# Controlling the band gap of SrSnO3 (I4/mcm) with the biaxial strain in the (100) plane

For SrSnO3 (I4/mcm), we look for the biaxial strain in the (100) plane that brings the band gap to 2.49 eV, allowing a tolerance of 0.04 eV. Each run is an r2SCAN calculation in VASP. For this question, results are available only for -3, -1.5, 0, +1.5 and +3 %.

The first run, at -3 %, gives 2.83 eV. Too high at the first, end-of-range setting. That leaves settings on one side only. The next, -1.5 %, gives 2.70 eV. By a linear estimate through the last two runs, the target lies near +0.9 %. The run at +1.5 %, the nearest available setting, gives 2.30 eV. A straight line through the last two runs reaches the target at about +0.1 %. The nearest setting available is 0 %, which gives 2.51 eV. The result is within the tolerance of the target value, so no further runs are needed. In total the search took four runs.